The question here is which strain along [010] under uniaxial stress brings the volume per atom of ZrHf3O8 (Pmm2) to 11.422 Å³, with a tolerance of 0.006 Å³. The runs were done with PBE in VASP. Only the settings 0, +1, +2 and +3 % are available for runs.

Starting at 0 %, we get 11.303 Å³.

Our value is too low. It is known that stretching a crystal usually gives it more volume. Following that, we try +1 % and obtain 11.340 Å³.

From the last two runs, a linear estimate places the target at about +3.2 %. At +3 %, the nearest available setting, we obtain 11.425 Å³.

That is close enough to the target of 11.422 Å³, and the search stops.